This search covers 14 crystals of space group R-3m that contain nickel. The goal is a formation energy of -0.593 eV/atom within 0.080 eV/atom, and we calculate candidates one at a time using PBE in SIESTA 5.4.2.

Below is the mean atomic mass for all candidates, known before the search starts.

| candidate | mean atomic mass (u) |
|---|---|
| Al4Ni3Ag | 48.98 |
| Ni3Sn | 73.70 |
| Li3MnNi3O8 | 25.32 |
| TiNbAl2Ni4 | 53.69 |
| ScMnIn2Ni4 | 70.54 |
| AlNi | 42.84 |
| NiCuRu2 | 81.09 |
| Li2Mg4NiPt | 45.61 |
| Ni3Pt | 92.79 |
| CoNiMo4 | 83.57 |
| MgNiO2 | 28.75 |
| NiRu | 79.88 |
| NiPd | 82.56 |
| Fe5Ni3Pt2 | 84.55 |

For crystals of space group R-3m that contain nickel, earlier calculations suggest that the mean atomic mass and the formation energy tend to rise together: a higher mean atomic mass mostly means a higher formation energy. That guides which candidate to try.

First up is MgNiO2, with a formation energy of -1.794 eV/atom.

Below the target. ScMnIn2Ni4 has a higher mean atomic mass, 70.54 u, and gives -0.239 eV/atom.

Following a straight line through the two latest results, we aim for a mean atomic mass of about 61.03 u. That points to TiNbAl2Ni4 (53.69 u), which gives -0.546 eV/atom.

So this is the one, and no further candidates need checking.